We want the biaxial strain in its plane at which WSeS (single layer) has a film height of 3.266 Å, give or take 0.005 Å. To find it we run PBEsol calculations with VASP. We're limited here, because the only settings available for a run are -2, -1, 0, +1 and +2 %.

Beginning at +1 %, the result is 3.220 Å. That's below the target. Since one run can't tell us the direction, we add a run at −1 %, which gives 3.269 Å. So we have hit the target of 3.266 Å within the tolerance, and it took two runs in total.